How we set the minimum direct gap of SrTiO3 (Amm2) by changing the strain along [100] under uniaxial stress

We used the unnamed code with r2SCAN to work out which strain along [100] under uniaxial stress gave SrTiO3 (Amm2) a minimum direct gap of 2.703 eV, allowing 0.009 eV either way. Only the settings -0.8, 0, +0.8 and +1.6 % are admissible for the calculations.

We started at 0 % and got 2.773 eV.
The value so far was too high. One point could not tell us the direction, so a second run at +0.8 % was needed, and it gave 2.705 eV.
That was within the tolerance, so we stopped there.